## Tuning the mean nearest-neighbour distance of Ti3Ta3Al2C4 (P-3m1) by biaxial strain in the (11-20) plane

At which biaxial strain in the (11-20) plane does the mean nearest-neighbour distance of Ti3Ta3Al2C4 (P-3m1) reach 2.245 Å, within 0.002 Å? We answered this with calculations using PBE in GPAW. The available runs are restricted to -1.6, -0.8, 0, +0.8 and +1.6 %, and intermediate settings were not computed.

A first calculation at 0 % yields 2.272 Å. So far the result is too high. Because stretching a crystal usually moves its atoms apart, the search continued with -0.8 % and obtained 2.259 Å. By a linear estimate from the last two results the target lies near -1.66 %, so the next run was at -1.6 %, the closest available, giving 2.246 Å. This lies within the tolerance around the target of 2.245 Å, so the search ends after three runs.

The table below lists all runs described above, in the order in which they were made.

```
strain (%)  mean nearest-neighbour distance (Å)
0                                         2.272
-0.8                                      2.259
-1.6                                      2.246
```